The aim of this search is a band gap of 1.77 eV within 0.20 eV among 13 crystals of space group R3. The band gap of each candidate was calculated individually with LAK in VASP. The structures used here are those obtained from an earlier relaxation with PBE. For all candidates, the mean atomic mass is known beforehand. The values are listed below.

```
candidate   mean atomic mass (u)
MgZnSiGeO6                 28.64
AlGa2InSe6                 75.51
TaNbH2O6                   37.19
MgZnSi2O6                  24.18
Na2TaNbS6                  51.22
Ru4SiGe3                   81.28
AlFeBiAsO6                 46.27
NbMn2AlS6                  42.21
LuAlGa2O6                  43.74
Al3BiO6                    38.59
Ag6BiSbSe6                103.70
Cd2GeSnO6                  51.22
KNaNb2O6                   34.39
```

To choose among the candidates, I relied on earlier results for crystals of space group R3: in these, the band gap is mostly smaller where the mean atomic mass is higher. The band gap of Ag6BiSbSe6, the first candidate, is 1.19 eV. To raise the result, I turned to Ru4SiGe3, which has a lower mean atomic mass of 81.28 u. Its result is 0.28 eV. The result for Ru4SiGe3 moved away from the target, contrary to the rule of thumb, so the mean atomic mass is clearly not the only factor. I continued the search from here. Since the result falls short of the target, the next candidate has a lower mean atomic mass. I took Cd2GeSnO6 (51.22 u) and obtained 1.88 eV. The search therefore ends here, with this crystal as the one sought.